The task is to find which of 13 crystals of space group Imm2 has a transverse speed of sound of 1.395 km/s, within 0.090 km/s. We calculate the transverse speed of sound for one candidate at a time with PET-OMat-S in UPET. Here are the volumes per atom of the candidates, all from earlier calculations.

| candidate | volume per atom (Å³) |
|---|---|
| Nb2AsP | 17.01 |
| YZnCu | 18.95 |
| AlGa2As2P | 22.71 |
| SrEuSiGe3 | 24.26 |
| Ta3NbN4 | 10.79 |
| La2Pt2SiGe | 22.89 |
| Hg5Te4Se | 35.67 |
| As3N5 | 11.81 |
| ZnCd2Hg2Te5 | 35.13 |
| Au2GeTe3 | 31.36 |
| NiPtW | 14.02 |
| Hf2SiPbO8 | 11.93 |
| MnZn2Te3 | 30.23 |

Earlier results for crystals of space group Imm2 show that those with a larger volume per atom mostly have a lower transverse speed of sound. We use this to guide the choice.

Our first candidate, NiPtW, gives a transverse speed of sound of 2.504 km/s. Too high. We pick SrEuSiGe3, whose volume per atom is larger at 24.26 Å³, and obtain 2.005 km/s. That is too high, so we move to a crystal with a larger volume per atom: MnZn2Te3, at 30.23 Å³. It gives 1.754 km/s. Since the result is too high, the next candidate should have a larger volume per atom. We take ZnCd2Hg2Te5 (35.13 Å³) and get 1.549 km/s. To bring the result down, we choose Hg5Te4Se, whose volume per atom of 35.67 Å³ is larger. Its result is 1.365 km/s. Its value is close enough to 1.395 km/s, which makes it the crystal we wanted. The search took five runs.